Reaching a target in-plane stress in Al3InO6 (Cm) by adjusting the biaxial strain in the (001) plane

The target is an in-plane stress of -3.25 GPa for Al3InO6 (Cm), with a tolerance of 0.30 GPa. Runs with PBE in the unnamed code are made at different values of the biaxial strain in the (001) plane until it is met. Calculations are available only at -1, -0.5, +0.5 and +1 %.

At +0.5 %, the first calculation gives 1.60 GPa. The value so far is too high. It is known that more stretching needs more tensile stress. The next run therefore uses -1 %, which gives -3.24 GPa. The target of -3.25 GPa is thus met within the tolerance. The search ends after two runs.